Goal: find a crystal among 16 crystals that contain lead with a mean nearest-neighbour distance of 2.971 Å ± 0.040 Å. Each candidate gets its own r2SCAN run in the unnamed plane-wave code. Known mean atomic mass for all candidates:

```
candidate,mean atomic mass (u)
Sn2Pb3Se5 (R-3m),125.4
RePbF6 (R-3m),63.4
HgPbSe2 (P-4m2),141.4
CaTi2PbO6 (P4/mmm),43.9
SrTi2PbO6 (P4/mmm),48.7
SnPb7 (P3m1),196.1
SnPb2Se3 (Immm),128.3
SrNb2PbO6 (P4/mmm),57.7
SiGe2Pb (P-4m2),95.1
HgPb3Se4 (P-43m),142.3
BaSrZrPbO6 (Pmmm),61.9
Ti2SiPbO6 (P4/mmm),42.7
Li2PbO2 (P2_12_12_1),50.6
PtRhPb4 (I422),187.8
PbTiO3 (P2_1/m),60.6
SiPb6C5 (Cm),110.9
```

Past results on crystals that contain lead point one way. A higher mean atomic mass usually comes with a larger mean nearest-neighbour distance, and that helps decide what to try.

1. Candidate 1 is HgPb3Se4, with a mean nearest-neighbour distance of 2.804 Å.
2. That's too low, so next is a crystal with a higher mean atomic mass: PtRhPb4, at 187.8 u. It gives 2.950 Å.

This result fits, so this crystal is the answer and the search ends.